Among 11 crystals of space group P-4m2 that contain nitrogen, which one has a density of 3.650 g/cm³ to within 0.200 g/cm³? I find out by calculating candidates one by one with PBE, in VASP. I list the candidates with their mean atomic mass, which is known in advance.

\begin{tabular}{lr}
\hline
candidate & mean atomic mass (u) \\
\hline
RbScCdN2 & 54.17 \\
LuNbN2F2 & 55.65 \\
LuTaN2F2 & 70.32 \\
Al2AsN & 35.72 \\
KLiTiN2 & 24.38 \\
Y2AlInN4 & 46.96 \\
LuVN2F2 & 48.65 \\
Ga4SbP2N & 59.58 \\
Ba2Hf2N3Cl3 & 78.00 \\
RbHfCuN2 & 71.10 \\
KCuMoN2 & 45.32 \\
\hline
\end{tabular}

Earlier results for crystals of space group P-4m2 that contain nitrogen show that those with a higher mean atomic mass mostly have a higher density, and I use this to guide the choice.

The first candidate is LuNbN2F2, and its density comes out as 7.606 g/cm³. Too high. I therefore pick KLiTiN2, whose mean atomic mass is lower at 24.38 u, and obtain 2.605 g/cm³. The linear estimate through the last two points is a mean atomic mass of 30.91 u. The nearest candidate still open is Al2AsN, with 35.72 u. The result is 3.717 g/cm³. With this result the crystal matches the target, and I stop.